### Dependence of the mean nearest-neighbour distance of CrSi2 (P6_422) on the strain along [0001] under uniaxial stress

The question here is which strain along [0001] under uniaxial stress gives CrSi2 (P6_422) a mean nearest-neighbour distance of 2.4343 Å, within 0.0030 Å. It is answered by a series of r2SCAN calculations in the unnamed code. Calculations are available only at the settings -1.2, 0, +1.2 and +2.4 %.

The first run, at 0 %, gives 2.4520 Å. It is established that stretching a crystal usually moves its atoms apart. Since the value so far is too high, the search moved to -1.2 %, where the calculation gave 2.4323 Å. The result falls within the tolerance, which ends the search after two runs.